A search over the pressure for a given volume per atom of Mg2TeS (P4/mmm)

The exercise asked at which pressure the volume per atom of Mg2TeS (P4/mmm) reached 22.15 Å³, within 0.10 Å³. Calculations with r2SCAN in VASP were used to answer it. Calculations were limited to the settings 0, 2, 4 and 8 GPa.

A first run was made at 8 GPa. It gave 19.94 Å³. At this stage the value was too low. It is known that pressure lowers the volume per atom. The search therefore continued with 2 GPa, and the result was 21.48 Å³. The linear estimate from the last two runs was about -0.6 GPa. The closest setting available was 0 GPa, and it gave 22.15 Å³. This was within the tolerance of the target, and the search ended after three runs.